Here the biaxial strain in the plane normal to [001] is varied until the calculated volume per atom of Re (hcp) lies within 0.06 Å³ of 13.94 Å³. All runs use PBEsol in the unnamed code. Runs are possible only at the following settings: -3, -2, -1.5, -0.5, 0, +0.5, +1, +1.5, +2, +2.5 and +3 %.

At +2 %, the starting point, the result is 14.94 Å³.

The value obtained so far is too high. Because stretching a crystal usually gives it more volume, the search moves to +0.5 %, which gives 14.66 Å³.

Following a straight line through the previous two runs, the target should lie near -3.36 %. The nearest setting that can be used is -3 %, and it yields 13.97 Å³.

This result lies within the tolerance around the target of 13.94 Å³, so the search stops here after three runs.